To find the thickness of a film with (100) faces that brings the electron affinity of AlGa2N3 (Imm2) to 3.766 eV, within a tolerance of 0.008 eV, a sequence of PBE calculations was run with GPAW. The structures had been optimised beforehand with r2SCAN, a different method from that of the present calculations. In practice this question can only be addressed at 4.7, 6.3, 7.9 and 9.5 Å, since these are the only settings at which runs are possible.

Starting at 9.5 Å, one obtains 3.687 eV.

A value that is too low at the very end of the range leaves only the settings on one side to be tried, and the search accordingly moved to 6.3 Å, where the result was 3.761 eV.

The result is therefore close enough to the target, and the search concluded after two runs.